## Choosing among crystals that contain thorium by their densities of states near the Fermi level

We search 8 crystals that contain thorium for a density of states near the Fermi level of 0.38 states/eV per atom, allowing 0.03 states/eV per atom. The candidates are calculated one after another with r2SCAN, using VASP. The mean nearest-neighbour distance of the candidates, from earlier calculations, is as follows.

| candidate | structure | mean nearest-neighbour distance (Å) |
|---|---|---|
| ThMn2 | I4/mmm | 2.7627 |
| ThCu2Ge2 | P4/nmm | 2.5768 |
| ThFe2 | cubic Laves | 2.7934 |
| ThPd | Pnma | 2.9918 |
| ThPt2Ge2 | P4/nmm | 2.6458 |
| ThCu2Sn2 | P4/nmm | 2.7163 |
| ThGaIr | P-62m | 2.8037 |
| ThCu2Si2 | P4/nmm | 2.5428 |

The choice is guided by earlier results for crystals that contain thorium, in which a larger mean nearest-neighbour distance mostly comes with a higher density of states near the Fermi level.

The search starts with ThCu2Si2, which gives 0.25 states/eV per atom.

To bring the value up, we pick a crystal whose mean nearest-neighbour distance is larger: ThCu2Ge2, at 2.5768 Å. The result is 0.26 states/eV per atom.

A linear estimate based on the last two results points to a mean nearest-neighbour distance of about 2.9848 Å. We take ThPd, whose mean nearest-neighbour distance of 2.9918 Å is closest among those left, and get 0.82 states/eV per atom.

From a straight line through the two latest results, we expect the target near a mean nearest-neighbour distance of 2.6657 Å. The nearest remaining candidate is ThPt2Ge2, with 2.6458 Å, which gives 0.36 states/eV per atom.

No further crystals need to be checked, since this one is within the tolerance of the target.